Problem: at which biaxial strain in the (010) plane does the density of TiVSi4 (Amm2) reach 4.195 g/cm³, to within 0.007 g/cm³? This is answered by calculations with SevenNet-l3i5 in SevenNet. The available settings are -2.4, -1.2, 0, +1.2 and +2.4 %. Runs cannot be performed anywhere else.

Starting at 0 %, the calculation gives 4.228 g/cm³. The value so far is too high. Since stretching a crystal usually lowers its density, the next setting to try is +2.4 %, which gives 4.163 g/cm³.

A straight line through the two latest results meets the target near +1.2 %, so the next run is at +1.2 %: 4.192 g/cm³. This falls within the tolerance, which ends the search.